Shear modulus across crystals that contain indium: finding a crystal with a set value

Among 14 crystals that contain indium, we search for one with a shear modulus of 65.23 GPa within 2.00 GPa, calculating each candidate separately with PBE in CP2K 2026.2.

The mean nearest-neighbour distance of each candidate is known from earlier calculations and is listed in the table below.

| candidate | structure | mean nearest-neighbour distance (Å) |
|---|---|---|
| ScInO3 | R3 | 2.106 |
| InBP2 | P-4m2 | 2.193 |
| GaInP2 | P-4m2 | 2.457 |
| InAlSb2 | P3m1 | 2.759 |
| ScGaIn2O6 | P-6m2 | 2.063 |
| In2CdO4 | spinel | 2.228 |
| InPd | CsCl type | 2.873 |
| CaIn | CsCl type | 3.356 |
| Al3InP4 | P-43m | 2.416 |
| Al2GaInSb4 | I-42m | 2.720 |
| InN | wurtzite | 2.193 |
| GaIn2As2P | Imm2 | 2.556 |
| Al2InSb3 | P3m1 | 2.723 |
| ScInN2 | P-4m2 | 2.134 |

To guide the choice, we use a trend from earlier results for crystals that contain indium: those with a larger mean nearest-neighbour distance mostly have a lower shear modulus.

A first calculation on InBP2 returns 54.83 GPa. Too low, then. Next is ScInO3, whose mean nearest-neighbour distance of 2.106 Å is smaller, and it yields 61.85 GPa. By a straight line through the two latest results, the target lies near a mean nearest-neighbour distance of 2.064 Å. Trying ScGaIn2O6 (2.063 Å) gives 65.16 GPa. With this crystal the search ends after three runs.